### Screening crystals of space group P-3m1 for a given density

Among 11 crystals of space group P-3m1, I looked for one with a density of 9.63 g/cm³ (within 0.20 g/cm³), calculating candidates one by one with MACE-MPA-0 in MACE. The candidates and their known mean atomic masses are as follows.

```
candidate  mean atomic mass (u)
FePtSe2                  102.22
NbVN2                     42.97
CeY2H9                    27.25
SrZn2Sb2                  92.38
ZrMo2N3                   54.19
Ti2CrN3                   31.63
HfTiTaN3                  74.89
LuYO3                     62.37
LuAlO3                    49.99
LaCd2Ge2                 101.80
LiVS2                     30.50
```

As a guide, earlier results for crystals of space group P-3m1 suggest that a higher mean atomic mass usually goes with a higher density, and candidates are chosen on that basis.

Starting with LaCd2Ge2, the result is 6.60 g/cm³. Too low, so FePtSe2 was next, as its mean atomic mass of 102.22 u is higher. The result was 9.72 g/cm³. This crystal is accordingly the one that was being looked for, and no further candidates need to be examined.